### Which of the crystals of two elements has the wanted effective electron mass

We seek, among 10 crystals of two elements, one with an effective electron mass of 0.384 mₑ (tolerance 0.020 mₑ). Candidates are calculated one by one with PBE+D4 in CP2K. From earlier calculations, the band gaps of the candidates are as follows.

```
candidate     structure  band gap (eV)
CdSe        zinc blende            0.6
GaAs        zinc blende            0.4
InP            wurtzite            0.6
Li2Se      antifluorite            2.9
CsH           rock salt            2.3
RbH           rock salt            2.9
Li2Te      antifluorite            2.4
Li2O       antifluorite            5.0
RbF           rock salt            5.5
Li2S       antifluorite            3.4
```

Earlier results suggest that, for crystals of two elements, a larger band gap usually comes with a larger effective electron mass, so we choose accordingly. Candidate 1 is InP, with an effective electron mass of 0.051 mₑ. The value is too low. Moving to a larger band gap, Li2Se (2.9 eV) gives 0.374 mₑ. We have found the crystal matching 0.384 mₑ, after two runs.